At which biaxial strain in its plane does the ionisation energy of FeH2O2 (single layer) come to 2.470 eV, within 0.007 eV? Calculations with HSE06, performed in Quantum ESPRESSO 7.5, are used to answer this. Structural relaxation was carried out in advance with r2SCAN, not with the method used for the values reported here. Calculations are available only at the following settings: -1, -0.5, 0, +0.5 and +1 %.

A first calculation at 0 % yields 2.507 eV.
With the value too high and only one run available, the correct direction is unknown. A run at +1 % gives 2.585 eV.
Drawing a straight line through the two most recent results gives an estimate of about -0.47 %. At -0.5 %, the nearest setting available, the value is 2.473 eV.
This is within the tolerance of the target, and the search ends.

A summary of the runs, arranged in the order in which they were made, is given in the following table.

| strain (%) | ionisation energy (eV) |
|---|---|
| 0 | 2.507 |
| 1 | 2.585 |
| -0.5 | 2.473 |